Screening crystals that contain indium by maximum zone-centre phonon frequency without LO shift

This part records a search among 13 crystals that contain indium for a maximum zone-centre phonon frequency without LO shift of 559.56 cm⁻¹, within 20.00 cm⁻¹. Each candidate was calculated on its own with SevenNet-0 in SevenNet 0.13.0.

Each candidate is listed below with its mean atomic mass, known in advance.

| candidate | structure | mean atomic mass (u) |
|---|---|---|
| AlIn5As3N3 | Cm | 72 |
| In2SbP | R3m | 96 |
| In3Cu2Au2Sn | Pmm2 | 123 |
| AlIn2Bi3 | P3m1 | 147 |
| In2CS | R3m | 68 |
| ScAl2InN4 | P-42m | 34 |
| ZnInNiP | P3m1 | 67 |
| In2Co2NiAu | P3m1 | 101 |
| Al4InN5 | R3m | 29 |
| GaInCuAgO4 | P3m1 | 52 |
| Zn3In2GeO8 | Cm | 45 |
| ScAlIn2O4 | P-3m1 | 46 |
| AlGaInN3 | P3m1 | 42 |

In my earlier results for crystals that contain indium, those with a higher mean atomic mass mostly have a lower maximum zone-centre phonon frequency without LO shift. I used this to guide the choice, but only within crystals that contain indium. The first candidate was ScAl2InN4. Its maximum zone-centre phonon frequency without LO shift came out as 661.54 cm⁻¹. To bring the value down, I turned to a crystal with a higher mean atomic mass. That was GaInCuAgO4, at 52 u, which gave 697.50 cm⁻¹. Here GaInCuAgO4 went the wrong way, contrary to the rule of thumb. Clearly more than the mean atomic mass matters, and I went on from there. To bring the value down, I turned to a crystal with a higher mean atomic mass. That was AlIn5As3N3, at 72 u, which gave 554.38 cm⁻¹. Since this result is within the tolerance, I stopped here. This is the crystal the search was for.